## Setting the volume per atom of Al3Co (P4/mmm) by biaxial strain in the (001) plane

Target: a volume per atom of 13.91 Å³ for Al3Co (P4/mmm), to within 0.01 Å³, by varying the biaxial strain in the (001) plane. Calculations were done with r2SCAN+rVV10 in the unnamed plane-wave code. The settings open to us are limited to 0, +0.8, +1.6 and +2.4 %.

The first run, at 0 %, gives 13.71 Å³. The value so far is too low. Since stretching a crystal usually gives it more volume, the next run uses +0.8 %, which gives 13.81 Å³. A straight line through the last two runs reaches the target at about +1.60 %. The nearest available setting is +1.6 %, which gives 13.91 Å³. Close enough to 13.91 Å³, so the search is complete.

The table below summarises each run in turn, in the order carried out.

```
strain (%)  volume per atom (Å³)
0                          13.71
0.8                        13.81
1.6                        13.91
```